### Biaxial strain in the (111) plane and the band gap of CeO2 (fluorite): locating a target value

Find the biaxial strain in the (111) plane for which the band gap of CeO2 (fluorite) equals 1.944 eV, within 0.005 eV. The calculations use LDA and run in GPAW. Before these calculations, the structures had been relaxed with PBEsol. Calculations are available only at -2, -1, 0, +1 and +2 %.

The first run is at -2 %. It gives 1.976 eV.
Step 2. The value from the first run is too high. That run used an end setting, so all remaining settings lie on one side of it. We take -1 % next. The result is 1.942 eV.
Done. The setting -1 % gives 1.942 eV, which meets the target of 1.944 eV.